Among 11 crystals that contain titanium, one with a bulk modulus of 216 GPa, to within 5 GPa, is sought. Each candidate is calculated in turn with PET-OMat-S in UPET.

For each candidate, the formation energy is known from earlier calculations:

```
candidate          formation energy (eV/atom)
TiNiSi2 (Pmmn)                        -0.4929
Ti2CrB2 (P4/mbm)                      -0.6602
Ti5MoN6 (C2/m)                        -1.5258
Ti6TaNbSi8 (Fmmm)                     -0.4716
Hf2TiNiSi4 (Pm)                       -0.5309
Ti2Nb3CrN6 (Cm)                       -1.1264
HfTiNb2Si4 (Pm)                       -0.6958
Ti3CN2 (Immm)                         -1.5099
TiNb2N3 (P2/m)                        -1.1955
HfTi2N3 (I4/mmm)                      -1.7835
Ti3CrN4 (P-6m2)                       -1.2422
```

The choice among crystals that contain titanium is guided by earlier results. Within crystals that contain titanium, a higher formation energy mostly comes with a lower bulk modulus.

The search starts with Ti3CN2, which gives 255 GPa. Since the value is above the target, TiNb2N3 is chosen for its higher formation energy of -1.1955 eV/atom. Its result is 270 GPa. Contrary to the rule, TiNb2N3 leads away from the target. The formation energy alone does not decide the outcome, and the search continues. With the value too high, the next candidate is Ti2CrB2, with a higher formation energy (-0.6602 eV/atom). It yields 215 GPa. This is the crystal sought. The search took three runs.